Target: formation energy of −2.2235 eV/atom (tolerance 0.0900 eV/atom). Candidates: 10 crystals that contain lead. Method: MACE-MPA-0, MACE, one candidate per run. Values of the volume per atom, known from earlier calculations, are:

| candidate | volume per atom (Å³) |
|---|---|
| Zn2GePbO6 (R3) | 11.38 |
| SiPbC2 (P3m1) | 14.54 |
| Ti2NbPbO6 (P4/mmm) | 11.99 |
| Fe2PtPb (F-43m) | 16.32 |
| TaSnPb2O6 (P4/mmm) | 14.17 |
| KTlPb2I6 (Amm2) | 44.14 |
| Pb2SO (R-3m) | 22.23 |
| AlAgPbTe4 (I-4) | 35.57 |
| Si4Ge5Pb (R3m) | 23.53 |
| TiSnPb2O6 (P2_1/c) | 13.18 |

For crystals that contain lead, earlier results indicate that the formation energy is mostly higher where the volume per atom is larger. Candidates are selected accordingly.

The search starts with TaSnPb2O6, which gives −1.8848 eV/atom. This is too high, so a crystal with a smaller volume per atom is next: Ti2NbPbO6, with 11.99 Å³. It gives −2.2004 eV/atom. The result matches −2.2235 eV/atom, so this crystal is the one sought. The search ends after two runs.